Selection of crystals that contain vanadium by maximum zone-centre phonon frequency without LO shift

This memo describes a search among 12 crystals that contain vanadium for one with a maximum zone-centre phonon frequency without LO shift of 230 cm⁻¹, within 20 cm⁻¹. Candidates are calculated one by one with MACE-MPA-0 in MACE.

For all candidates, the mean atomic mass is available in advance, as given in the following table.

```json
[
  {"candidate": "K2TaVO6", "structure": "Amm2", "mean atomic mass (u)": 40.61},
  {"candidate": "V2Ga2CoRe3", "structure": "R3m", "mean atomic mass (u)": 107.36},
  {"candidate": "VAl3", "structure": "I4/mmm", "mean atomic mass (u)": 32.97},
  {"candidate": "Ti2V2CN", "structure": "Pm", "mean atomic mass (u)": 37.27},
  {"candidate": "V3Fe3Sn2", "structure": "P-6m2", "mean atomic mass (u)": 69.72},
  {"candidate": "V7Ir", "structure": "I4/mmm", "mean atomic mass (u)": 68.60},
  {"candidate": "ScVAlAs", "structure": "Pmn2_1", "mean atomic mass (u)": 49.45},
  {"candidate": "HfVO4", "structure": "R-3m", "mean atomic mass (u)": 48.90},
  {"candidate": "TiVCN", "structure": "P3m1", "mean atomic mass (u)": 31.21},
  {"candidate": "VNiO3", "structure": "R-3", "mean atomic mass (u)": 31.53},
  {"candidate": "V2CrO6", "structure": "I-42m", "mean atomic mass (u)": 27.76},
  {"candidate": "TiTaV2O8", "structure": "Pm", "mean atomic mass (u)": 38.22}
]
```

Among crystals that contain vanadium, a higher mean atomic mass has in earlier results mostly gone with a lower maximum zone-centre phonon frequency without LO shift. The choice of candidates is guided accordingly.

For ScVAlAs, the first candidate, the calculated maximum zone-centre phonon frequency without LO shift is 321 cm⁻¹.

With the result too high, a candidate with a higher mean atomic mass is selected, namely V7Ir at 68.60 u. It yields 256 cm⁻¹.

From a straight line through the previous two results, the target should lie at a mean atomic mass of about 76.26 u. The nearest remaining crystal, V3Fe3Sn2 at 69.72 u, gives 243 cm⁻¹.

The search concludes with V3Fe3Sn2, whose value of 243 cm⁻¹ is within tolerance of the target of 230 cm⁻¹.